Problem: find the pressure at which the minimum direct gap of KF (rock salt) reaches 7.98 eV within 0.07 eV. The minimum direct gap is calculated with rSCAN in VASP 6.6.1. The set of permitted settings is restricted to 0, 5, 10 and 15 GPa.

A first calculation at 15 GPa returns 8.37 eV. An extreme setting was used first and gave a value above the target. The search is thus confined to the settings on the opposite side, of which 5 GPa is taken next. It yields 7.52 eV. A straight line through the two most recent runs puts the target at roughly 10.4 GPa. The next run uses 10 GPa, the closest possible setting, and yields 7.98 eV. The result, 7.98 eV at 10 GPa, lies within the tolerance. The search ends after three runs.